The aim is to find, among 9 cadmium-doped crystals, one with a substitution energy of 0.674 eV (tolerance 0.090 eV). Candidates are calculated one by one using r2SCAN+D3(BJ) in VASP 6.6.1.

The candidates and their distances to the site's neighbours, as obtained in earlier calculations, are as follows:

| candidate | crystal structure | defect | mean distance to neighbours (Å) |
|---|---|---|---|
| SbBr3 | R-3 | Cd-doped, cell of 32 atoms | 2.78 |
| Bi2BrClO2 | P4mm | Cd-doped, cell of 24 atoms | 2.38 |
| GaBP2 | R3m | Cd-doped, cell of 28 atoms | 2.40 |
| PtSe2 | CdI2 type | Cd-doped, cell of 27 atoms | 2.73 |
| Al4Se3S | P3m1 | Cd-doped, cell of 32 atoms | 2.61 |
| GaIn2SeS3 | P3m1 | Cd-doped, cell of 28 atoms | 2.70 |
| BiSbTe2S | R3m | Cd-doped, cell of 35 atoms | 2.91 |
| InSe | R3m | Cd-doped, cell of 28 atoms | 2.69 |
| Sb2Te3 | R-3m | Cd-doped, cell of 35 atoms | 3.06 |

The choice was guided by earlier results for cadmium-doped crystals: where the distance to the site's neighbours is larger, the substitution energy is mostly lower.

First candidate: Cd-doped GaBP2, 2.006 eV. Too high. Moving to a larger distance to the site's neighbours, the search takes Cd-doped GaIn2SeS3, at 2.70 Å, which returns -0.923 eV. Taking the last two results as points on a straight line places the target at a distance to the site's neighbours near 2.54 Å. With 2.61 Å, Cd-doped Al4Se3S is the nearest remaining candidate. It gives 1.557 eV. On a linear estimate the target corresponds to a distance to the site's neighbours of about 2.64 Å. Among those left, Cd-doped InSe lies closest with 2.69 Å. Its result is 0.888 eV. The search ended without a match. On the results gathered and the rule that guided the search, the wanted crystal should have a distance to the site's neighbours between 2.69 Å and 2.70 Å, but none of the untried candidates falls in that range. The closest result was that of Cd-doped InSe, at 0.888 eV.